Finding the biaxial strain in the (0001) plane at which GaN (wurtzite) reaches a target electronic permittivity

To answer at which biaxial strain in the (0001) plane the electronic permittivity of GaN (wurtzite) reaches 5.779 within 0.010, runs with PBEsol in VASP 6.6.1 are carried out. Within this work, runs are possible at -1.5, -0.75, 0, +0.75 and +1.5 % and at no other settings.

A first run is made at 0 % and gives 5.835. This is too high, and a single run does not show which way to go, so a second run is made at −1.5 %. It gives 5.740. The last two runs, joined by a straight line, place the target at about −0.88 %. At −0.75 %, the nearest setting to that, the result is 5.783. This is within the tolerance, so the search ends here.

All of the runs described so far are summarised below, in the sequence in which they were performed.

```
strain (%)  electronic relative permittivity
0                                      5.835
−1.5                                   5.740
−0.75                                  5.783
```